# A crystal with the target maximum zone-centre phonon frequency without LO shift among crystals that contain gallium

Among 10 crystals that contain gallium, I searched for one whose maximum zone-centre phonon frequency without LO shift equals 673.80 cm⁻¹ to within 50.00 cm⁻¹, using PET-MAD-S 1.6 calculations in UPET 0.3.1, one candidate at a time. For all candidates, the mean atomic mass is known beforehand. The values are listed below.

| candidate | mean atomic mass (u) |
|---|---|
| Al2Ga5Ge (P3m1) | 59 |
| AlGaIn2Bi2As2 (Pmm2) | 112 |
| Lu2GaInSe6 (P-3m1) | 101 |
| GaCu2 (I4/mmm) | 66 |
| GaSi11 (Cm) | 32 |
| Ga2In2Sb3As (Pmm2) | 101 |
| BaGa2H2 (P-3m1) | 56 |
| Ga2BSb2As (I-4m2) | 78 |
| Ga4B2Sb3N3 (Cm) | 59 |
| AlGa3In4N8 (P-4) | 50 |

I picked the next candidate using a trend seen in earlier results for crystals that contain gallium, where those with a higher mean atomic mass mostly have a lower maximum zone-centre phonon frequency without LO shift.

1. The maximum zone-centre phonon frequency without LO shift of GaCu2, the first candidate, is 203.87 cm⁻¹.
2. Because this is too low, I picked AlGa3In4N8 next, with a lower mean atomic mass (50 u). The calculation yields 694.99 cm⁻¹.

That is within the tolerance of the target, and I stopped the search at this crystal.